The aim is to find the pressure at which NbO2 (I4_1/amd) has a lattice parameter a of 3.992 Å, to within 0.002 Å. Calculations use PBE in VASP. Calculations can be done at 0, 3, 6 and 9 GPa only, which sets the resolution of the answer.

The first run, at 0 GPa, gives 4.033 Å.
The value so far is too high. Since pressure usually shortens the lattice parameters, the next run moves to 6 GPa. It gives 4.005 Å.
The straight line through the last two results meets the target at roughly 8.8 GPa. Running at the nearest setting, 9 GPa, gives 3.992 Å.
This is within the tolerance, so the search stops here.